Find the strain along [111] under uniaxial stress at which Zr3Cu (Cu3Au type) has a volume per atom of 20.165 Å³, within 0.009 Å³. The runs use MEAM in LAMMPS. We may compute the crystal at -1.5, -1, -0.5 and 0 % and at no other setting.

Run 1, at -1.5 %, gives 20.059 Å³.

The value is too low. We know that stretching a crystal usually gives it more volume, so -0.5 % is the setting to try, and it yields 20.148 Å³.

Not far enough yet. The next run, further along at 0 %, gives 20.195 Å³.

Result: no setting found. The neighbours -0.5 % and 0 % bracket 20.165 Å³, both outside the tolerance, and -0.5 % comes closer, at 20.148 Å³. Interpolating linearly, 20.165 Å³ would be reached at about -0.32 %.